Finding a target degree of spin polarisation near the Fermi level among crystals of space group I4/mmm that contain platinum

Target: a degree of spin polarisation near the Fermi level of 47.0 % ± 2.0 %, among 14 crystals of space group I4/mmm that contain platinum. Each degree of spin polarisation near the Fermi level is calculated individually with PBEsol in VASP. Known values of mean nearest-neighbour distance from earlier calculations are collected here for all candidates.

| candidate | mean nearest-neighbour distance (Å) |
|---|---|
| FePdPt2 | 2.7127 |
| MnFe2Pt | 2.5342 |
| Co2NiPt | 2.5288 |
| Fe2PdPt | 2.6479 |
| Co8Pt | 2.4145 |
| Fe2NiPt | 2.5685 |
| MnFe2Pt5 | 2.7023 |
| Fe2Pt | 2.4859 |
| NdPt2Si2 | 2.5593 |
| Fe2PdPt5 | 2.7219 |
| Fe2NiPt5 | 2.6856 |
| ErPt2Si2 | 2.5311 |
| Ni2Pt | 2.4912 |
| Fe4Pt | 2.4701 |

Among crystals of space group I4/mmm that contain platinum, a larger mean nearest-neighbour distance has mostly gone with a lower degree of spin polarisation near the Fermi level in earlier results. The search uses this to pick candidates.

First, MnFe2Pt is calculated, giving a degree of spin polarisation near the Fermi level of 4.5 %. Since the value is too low, we choose Co8Pt, whose mean nearest-neighbour distance is smaller at 2.4145 Å. The result is 66.2 %. A straight line through the two latest results suggests a mean nearest-neighbour distance of about 2.4517 Å. The next run is for Fe4Pt, at 2.4701 Å, and gives 47.5 %. This is the crystal the search was looking for.